Which of 13 crystals of three elements has a mean nearest-neighbour distance of 2.4482 Å, within 0.0500 Å? We calculate the mean nearest-neighbour distance for one candidate at a time, with SCAN in VASP.

For guidance, the table gives the mean atomic mass of every candidate, already known.

```json
[
  {"candidate": "Sn2TeSe", "structure": "R-3m", "mean atomic mass (u)": 111.00},
  {"candidate": "ZrInNi2", "structure": "P6_3/mmc", "mean atomic mass (u)": 80.86},
  {"candidate": "In4SbAs3", "structure": "P-43m", "mean atomic mass (u)": 100.73},
  {"candidate": "Li2AlAg", "structure": "F-43m", "mean atomic mass (u)": 37.18},
  {"candidate": "Al2GaN3", "structure": "P3m1", "mean atomic mass (u)": 27.62},
  {"candidate": "Al2BN3", "structure": "P3m1", "mean atomic mass (u)": 17.80},
  {"candidate": "GaInP2", "structure": "P-4m2", "mean atomic mass (u)": 61.62},
  {"candidate": "RbPbBr3", "structure": "Pnma", "mean atomic mass (u)": 106.48},
  {"candidate": "BaFe2As2", "structure": "I4/mmm", "mean atomic mass (u)": 79.77},
  {"candidate": "MgGa2O4", "structure": "spinel", "mean atomic mass (u)": 32.54},
  {"candidate": "LiZr2Sb3", "structure": "P-4m2", "mean atomic mass (u)": 92.44},
  {"candidate": "ScIn3O6", "structure": "Cm", "mean atomic mass (u)": 48.54},
  {"candidate": "CsCaF3", "structure": "cubic perovskite", "mean atomic mass (u)": 46.00}
]
```

The choice is guided by earlier results for crystals of three elements: there, a higher mean atomic mass mostly means a larger mean nearest-neighbour distance.

Run 1, ZrInNi2: 2.5843 Å. This is too high, so next is a crystal with a lower mean atomic mass: BaFe2As2, with 79.77 u. It gives 2.5025 Å. The result is above the target, so the next candidate has a lower mean atomic mass. GaInP2, at 61.62 u, gives 2.4220 Å. That matches the target of 2.4482 Å, so this crystal is the one sought. The search ends after three runs.